Search over biaxial strain in the (001) plane for the density of GeO2 (rutile)

The biaxial strain in the (001) plane giving GeO2 (rutile) a density of 6.02 g/cm³ (within 0.01 g/cm³) is sought. Each run uses PBE in CP2K. Runs are available only at -3.6, -2.4, -1.2 and 0 %.

Start at -1.2 %. Result: 5.92 g/cm³.

The result is too low, and stretching a crystal usually lowers its density. That points to -3.6 %, which was run next and gives 6.11 g/cm³.

From a linear fit to the last two runs, target near -2.5 %. Closest setting -2.4 % gives 6.02 g/cm³.

That meets the tolerance. No further runs needed.